Task: among 11 crystals of space group R3, find one with an elastic constant C12 of 147.8 GPa, within 1.0 GPa. Each candidate is calculated in turn with rigid-ion Morse in LAMMPS.

Each candidate has a known mean nearest-neighbour distance from earlier calculations. See the table.

<table>
<tr><th>candidate</th><th>mean nearest-neighbour distance (Å)</th></tr>
<tr><td>TiMn2SnO6</td><td>2.003</td></tr>
<tr><td>Mg2TiSnO6</td><td>1.976</td></tr>
<tr><td>MgTi2NiO6</td><td>1.927</td></tr>
<tr><td>SrTiFe2O6</td><td>1.971</td></tr>
<tr><td>Zn2GeSnO6</td><td>1.935</td></tr>
<tr><td>Mg3ZnSi2Sn2O12</td><td>1.895</td></tr>
<tr><td>SrSc2TiO6</td><td>2.038</td></tr>
<tr><td>MgZn3Si2Sn2O12</td><td>1.893</td></tr>
<tr><td>BaTiFe2O6</td><td>1.990</td></tr>
<tr><td>Mg2TiSiO6</td><td>1.848</td></tr>
<tr><td>Zr2FeCuO6</td><td>2.011</td></tr>
</table>

We choose by mean nearest-neighbour distance. For crystals of space group R3, a larger mean nearest-neighbour distance has mostly gone with a lower elastic constant C12.

Zr2FeCuO6 is calculated first. Its elastic constant C12 is 110.8 GPa. Below the target. The next candidate, Mg2TiSiO6, has a smaller mean nearest-neighbour distance of 1.848 Å. It gives 148.1 GPa. The search ends with Mg2TiSiO6. Its value of 148.1 GPa meets the target.